In this exercise we ask at which biaxial strain in its plane the electron affinity of ZnCl2 (single layer) reaches 3.16 eV, within 0.02 eV. We answer the question with PBE calculations in VASP 6.6.1. Only -2, -1, 0, +1 and +2 % are available as settings for the runs, and any answer must be chosen from among them.

A first run at 0 % gives a value of 3.40 eV.

This is too high, and from a single run we cannot tell which way to go, so we make a second run at -2 %. It gives 3.17 eV. This meets the target of 3.16 eV within the tolerance, and the search is complete.